At which share of Ge replaced by Si does PdGe (Pnma) have a mean nearest-neighbour distance of 2.509 Å, within 0.003 Å? We answer this question with WC calculations in SIESTA. For this question, the available settings are 0, 25, 50, 75 and 100 %, and we cannot compute any values in between.

At 100 %, our first run yields 2.453 Å. I start at one end of the range, and the result falls short. This leaves settings on one side only. With 50 %, the value becomes 2.475 Å.

We keep the direction of the last step and go further, to 0 %, where we get 2.509 Å. The search stops here, with three runs in total, because this value matches 2.509 Å closely enough.